Searching among crystals that contain indium for a given degree of spin polarisation near the Fermi level

The aim is to identify, among 12 crystals that contain indium, one with a degree of spin polarisation near the Fermi level of 21 % within 4 %, and to this end the candidates are calculated one at a time with LAK in VASP 6.6.1. The crystal structures used in these calculations had previously been relaxed with PBEsol.

Each candidate's mean atomic mass is available beforehand and is given in the following table.

```
candidate   structure  mean atomic mass (u)
InFe2P           P2_1                    64
InFeMo           I4mm                    89
In8CdFe          C222                   109
GdIn5Rh        P4/mmm                   119
GdScIn       P6_3/mmc                   106
ScMn2InO6       P-3m1                    37
InCo3NiCu3      P-6m2                    68
In2CoCu        P4/mmm                    88
VInO3             R3c                    43
Cr2InCuSe6         R3                    76
SmIn5Rh        P4/mmm                   118
BaIn2CoAg        I4mm                   107
```

Among crystals that contain indium, a higher mean atomic mass has mostly gone together with a lower degree of spin polarisation near the Fermi level in earlier results, which provides a guide for the search.

Starting with BaIn2CoAg, the calculation gives a degree of spin polarisation near the Fermi level of 3 %. The result lies below the target, so the next candidate should have a lower mean atomic mass. This is InFeMo, whose mean atomic mass is 89 u, and it yields 21 %. It follows that this is the crystal being looked for, found after two runs.